At what biaxial strain in the (010) plane does the minimum direct gap of Zn2SiGeP4 (Pc) reach 1.271 eV, to within 0.020 eV? In this example we answer that question with r2SCAN calculations in VASP 6.6.1. You cannot pick any setting you like, though. A run can be carried out at 0, +1.2, +2.4 and +3.6 % only.

We begin at 0 %, which gives 1.638 eV. Our first run sat at one end of the range of settings, and the value it gave was too high. The only way forward is towards the other end, so we try +1.2 % next and obtain 1.504 eV. If we draw a straight line through the last two results, it meets the target at roughly +3.3 %. We therefore run at +3.6 %, the closest available setting, and get 1.265 eV. That is close enough to the target of 1.271 eV, and we can stop.